The aim is to find the share of O replaced by F at which MgZn2CdO4 (Pm) has a lattice parameter a of 4.7989 Å, to within 0.0100 Å. Calculations were performed with PBE using Quantum ESPRESSO. The search is restricted to the computed settings, namely 0, 6.25, 12.5 and 25 %.

The first run, at 0 %, gives 4.7285 Å.
A value that is too low at the outermost setting leaves only one direction open. This was the outcome of the first run, and the search continued with 12.5 %, which gave 4.8036 Å.
This is within the tolerance, and the search ends here.